I used RPBE in the unnamed plane-wave code to find which of 11 elemental crystals reaches a Fermi velocity of 4.879 ×10⁵ m/s. The tolerance was 0.400 ×10⁵ m/s, and each run covered one candidate.

Here is the volume per atom of each candidate, taken from earlier calculations.

```
candidate  volume per atom (Å³)
Ta (hcp)                  19.05
Co (fcc)                  11.22
Cu (fcc)                  12.36
Fe (bcc)                  11.72
Au (bcc)                  18.53
Sb (bcc)                  27.87
W (bcc)                   16.33
In (hcp)                  29.05
Pd (fcc)                  15.77
Ti (hcp)                  17.90
In (bcc)                  29.19
```

Earlier results tell us something about elemental crystals. When the volume per atom is larger, the Fermi velocity is mostly higher too. I relied on that.

1. Sb came first. Its Fermi velocity is 13.810 ×10⁵ m/s.
2. Too high, so I picked Pd, whose volume per atom is smaller at 15.77 Å³. Its result is 2.643 ×10⁵ m/s.
3. From the last two runs, a linear estimate gives a volume per atom of roughly 18.19 Å³. Ti has 17.90 Å³, the nearest of those left. The result is 2.694 ×10⁵ m/s.
4. The result is below the target. I moved to a crystal with a larger volume per atom, Ta with 19.05 Å³. It comes out at 4.732 ×10⁵ m/s.

That matches the target of 4.879 ×10⁵ m/s. The search ends with this crystal, after four runs.